Which thickness of a film with (001) faces gives Fe (bcc) a net spin moment per atom of 2.405 μB, within 0.020 μB? To find out, we ran PBEsol calculations in Quantum ESPRESSO 7.5 at several settings. We were able to run the calculations at 4.2, 7, 9.8 and 12.6 Å, and at no other settings.

A first calculation at 7 Å gives a value of 2.602 μB. The value is above the target. Since one run alone does not indicate the direction, we try 9.8 Å, which gives 2.479 μB. Going further in the same direction, to 12.6 Å, gives 2.398 μB. This is within the tolerance, and the search ends with three runs in total.